Band gap of CdSn3O4 (C2/m) as a function of biaxial strain in the (001) plane

The aim is the biaxial strain in the (001) plane giving CdSn3O4 (C2/m) a band gap of 0.50 eV, within 0.01 eV, found by LDA calculations in CP2K. Structural relaxation preceded the calculations and was done with rev-vdW-DF2. Values exist only at 0, +1.2, +2.4 and +3.6 %, with no intermediate settings.

The first run, at +2.4 %, gives 0.72 eV. To learn which way lowers the value, which is too high, a second run at +3.6 % follows, with 0.73 eV. That step moved away from the target, so the search turns to 0 %, with 0.50 eV. This is within the tolerance of the target, and the search ends.